We look for the strain along [100] under uniaxial stress that brings the band gap of SiGeO4 (C2) to 3.84 eV, to within 0.02 eV, with PBE calculations run in Quantum ESPRESSO 7.5. Only -1.2, 0, +1.2 and +2.4 % are available as settings for the runs.

The first run, at +2.4 %, gives 3.70 eV.

With the starting setting at one end of the range giving too low a value, all remaining candidates lie on one side. Running +1.2 % gives 3.83 eV.

That meets the target 3.84 eV within the tolerance. Search complete after two runs.